We want the biaxial strain in the (0001) plane at which the density of CsBa2AsBr2 (P-6m2) reaches 4.377 g/cm³, within 0.009 g/cm³, and we find it with PBEsol calculations in GPAW 26.7.0. We can only run calculations at -1.5, -0.75, 0, +0.75 and +1.5 %, so those are the settings we have to work with.

Our first try is at −1.5 %, and it comes out at 4.559 g/cm³. Right now we are too high. Here the physics helps: stretching a crystal usually lowers its density. That points us to −0.75 %, which gives 4.511 g/cm³. The linear estimate from the last two runs puts the target at about +1.34 %. So we go to +1.5 %, the nearest setting we have, which gives 4.372 g/cm³. Close enough: the result sits within the tolerance, so the search ends here.